Using r2SCAN+rVV10 in VASP 6.6.1, we calculate the minimum direct gap of candidates from a set of 10 crystals of three elements, one at a time, until one lies within 0.080 eV of 2.582 eV.

Earlier calculations give the formation energy for each of the candidates, as listed below.

| candidate | structure | formation energy (eV/atom) |
|---|---|---|
| MgSn3O4 | P4mm | -1.7080 |
| ZnSnSe2 | P-6m2 | -0.4359 |
| SnPbCl4 | P4/nmm | -1.2063 |
| InAlN2 | P3m1 | -0.8280 |
| LiHF2 | R-3m | -2.5054 |
| TiPtS4 | C2/m | -0.9715 |
| Zr3HfS8 | P-4m2 | -1.6414 |
| GaBN2 | Pmm2 | -0.5925 |
| SbTeI | P3m1 | -0.3939 |
| GeSb2S4 | R3m | -0.2641 |

We can use a trend from earlier results here. For crystals of three elements, those with a higher formation energy mostly have a smaller minimum direct gap. We start with InAlN2, which gives 1.359 eV. To bring the result up, we choose SnPbCl4, whose formation energy of -1.2063 eV/atom is lower. Its result is 2.545 eV. That matches the target within the tolerance, and the search ends with this crystal.